The aim here is to find the biaxial strain in the (001) plane at which the density of Al2O3 (C2/m) reaches 3.491 g/cm³, within 0.008 g/cm³. The calculations use PBEsol in VASP. The settings available for the runs were 0, +1, +2 and +3 %, and no others.

We start at 0 %, which gives 3.591 g/cm³. The value so far is too high. Since stretching a crystal usually lowers its density, the next setting should lie on the side that corrects this, so we try +2 %, which gives 3.486 g/cm³. That is close enough to the target of 3.491 g/cm³, and the search stops after two runs. Interpolation between the runs puts the point of exactly 3.491 g/cm³ at about +1.90 %.